Searching crystals that contain zinc for a wanted minimum direct gap

Using LDA in Quantum ESPRESSO 7.5, we calculate the minimum direct gap of 14 crystals that contain zinc, one at a time, until we find one at 1.31 eV within 0.10 eV. The atomic positions and cell shapes were relaxed in advance, using PBE. For every candidate, the mean atomic mass is known in advance and listed below.

```
candidate           mean atomic mass (u)
ZnS2 (Pa-3)                        43.17
Zn2Cd2Te3Se (R3m)                 102.17
Zn4HgS5 (I-4m2)                    62.24
ZnS (P3m1)                         48.72
ZnAl2O4 (spinel)                   26.19
MgZn2O3 (Cmc2_1)                   33.84
CdZnS2 (P3m1)                      60.48
ZnO (wurtzite)                     40.69
ZnCdTe2 (P3m1)                    108.25
Zn3Cd2TeSe4 (Imm2)                 86.44
Ca2ZnO3 (Immm)                     32.26
MgZn3O4 (Pm)                       35.56
ZnPbTeSe (R3m)                    119.79
ZnPb2S3 (P3m1)                     95.99
```

Earlier results for crystals that contain zinc show that those with a higher mean atomic mass mostly have a smaller minimum direct gap. We use this to guide the choice among the candidates.

The first candidate is ZnO, and its minimum direct gap comes out at 0.67 eV.

The result is below the target. We therefore move to a lower mean atomic mass and try ZnAl2O4 (26.19 u), which gives 3.78 eV.

From a straight line through the previous two results, the target should sit at a mean atomic mass near 37.71 u. The best match left is MgZn3O4, whose mean atomic mass is 35.56 u, and it gives 1.20 eV.

Drawing a straight line through the last two results, we expect the target near a mean atomic mass of 35.16 u. The closest remaining candidate is MgZn2O3, at 33.84 u, which gives 1.30 eV.

So this crystal is the one we were searching for, and we can stop here.